The aim is to find, among 9 crystals that contain iridium, one with a Fermi velocity of 4.243 ×10⁵ m/s, to within 0.090 ×10⁵ m/s. The Fermi velocity is calculated with vdW-DF-C09 in SIESTA, one candidate at a time. Listed below is the mean atomic mass of each candidate, known beforehand.

\begin{tabular}{lrr}
\hline
candidate & structure & mean atomic mass (u) \\
\hline
InCuAgIr & Pmmm & 120 \\
TaIr3 & Cu3Au type & 189 \\
PtIr & R-3m & 194 \\
CuIr & Cmmm & 128 \\
Co2NiIr & Pmm2 & 92 \\
ScIr3 & Cu3Au type & 155 \\
VIr3 & Cu3Au type & 157 \\
AlIr & CsCl type & 110 \\
Cu2Ir & CdI2 type & 106 \\
\hline
\end{tabular}

In crystals that contain iridium, as earlier results show, a higher Fermi velocity mostly accompanies a higher mean atomic mass. The search uses this as a guide.

The first candidate is PtIr, with a Fermi velocity of 4.851 ×10⁵ m/s.

Too high, so the search moves to a lower mean atomic mass and takes TaIr3, with 189 u. The result is 6.132 ×10⁵ m/s.

The rule of thumb fails for TaIr3, whose result lies further from the target. The mean atomic mass is not the only factor. The search goes on. As the value is above the target, CuIr is chosen next for its lower mean atomic mass of 128 u. It yields 3.815 ×10⁵ m/s.

As the value is below the target, ScIr3 is chosen next for its higher mean atomic mass of 155 u. It yields 4.248 ×10⁵ m/s.

Close enough to 4.243 ×10⁵ m/s, so this crystal is the one looked for.